Search over biaxial strain in the (100) plane for a chosen volume per atom of Co3NiCu4 (C2)

At which biaxial strain in the (100) plane does the volume per atom of Co3NiCu4 (C2) come to 10.696 Å³, within 0.010 Å³? The search answers this with PBEsol calculations in VASP. Calculations are available only at -1, -0.5, 0, +0.5 and +1 %.

The first run is at 0 %. It gives 10.845 Å³. A result that is too high calls for a change of setting. The change is chosen because stretching a crystal usually gives it more volume. -1 % is taken next. It yields 10.699 Å³. The result matches the target of 10.696 Å³ within the tolerance. No further run is needed.